Which biaxial strain in the (0001) plane gives YSc3Al3N7 (R3m) a band gap of 0.204 eV, within 0.005 eV? Calculations with vdW-DF-cx, carried out in SIESTA, settle this. The crystal structures were relaxed beforehand with PBEsol. Runs can be carried out at 0, +1.2, +2.4 and +3.6 %, and at no other setting.

The search begins at +2.4 %, which yields 0.269 eV. The value so far exceeds the target. To find the direction, a second run is made at +1.2 %, which gives 0.238 eV. A linear estimate from the last two results points to about -0.1 %. The closest setting that can be used is 0 %. It yields 0.202 eV. This meets the target of 0.204 eV within the tolerance. Three runs were needed in total.

The table below lists all runs described above. They appear in the order in which they were made.

```json
[
  {"strain (%)": 2.4, "band gap (eV)": 0.269},
  {"strain (%)": 1.2, "band gap (eV)": 0.238},
  {"strain (%)": 0, "band gap (eV)": 0.202}
]
```